This search looks for the biaxial strain in the (0001) plane that gives MoTe2 (P6_3/mmc) a strain normal to the plane of −0.76 %, within 0.08 %. Each run is a calculation with optB88-vdW in SIESTA. The calculations could be run only at -1.5, -0.75, +0.75 and +1.5 %.

The first run, at +0.75 %, gives −0.40 %.

The result is too high. Basic physics says that a crystal that is stretched in a plane usually gets thinner across it. This makes +1.5 % the sensible next setting. It returns −0.78 %.

That is within the tolerance, so the search ends here.